The target is a formation energy of −0.4861 eV/atom, with a tolerance of 0.0700 eV/atom. There are 13 crystals of space group Amm2 to choose from. We calculate them one at a time, with PBEsol in GPAW 26.7.0. Earlier calculations give the mean nearest-neighbour distance of each candidate. The table below lists these values.

```
candidate,mean nearest-neighbour distance (Å)
Hf3Ti2NbN6,2.1462
MgZrTiO5,1.9565
Ta6ZnBeGa2,2.4895
Sc3CdAg2Sn3,2.8148
CaCdSn2,3.0065
BaTiSe3,2.6119
PdRu5SiGe2,2.4116
Ti5Ag3,2.7415
Co3Pd2RuSi3,2.3145
W3Mo3B2P2,2.2561
Cu3AgPt2,2.6515
Zr2VRu3Si3,2.5068
Hf3TiN2,2.1520
```

For crystals of space group Amm2, a larger mean nearest-neighbour distance mostly goes with a higher formation energy. Earlier results show this. It helps us pick the next candidate. The first candidate is PdRu5SiGe2. Its formation energy comes out as −0.1473 eV/atom. The target is lower than this. We move to a crystal with a smaller mean nearest-neighbour distance. That is Co3Pd2RuSi3, at 2.3145 Å. The result is −0.4890 eV/atom. So this crystal matches the target of −0.4861 eV/atom. We can stop the search now.